Finding the biaxial strain in the (11-20) plane that gives MgZn2CdO4 (R3m) a chosen density

The task is to find the biaxial strain in the (11-20) plane at which MgZn2CdO4 (R3m) has a density of 5.234 g/cm³. A result within 0.008 g/cm³ counts. We use r2SCAN in VASP. The available settings are 0, +1, +2 and +3 %. No values in between can be computed here.

Run one, at 0 %, gives 5.340 g/cm³. So far the value is too high. Since stretching a crystal usually lowers its density, the search moves to +2 %. That run gives 5.231 g/cm³.

That meets the tolerance. No further runs are needed. If we interpolate between runs, the exact value of 5.234 g/cm³ falls at about +1.94 %.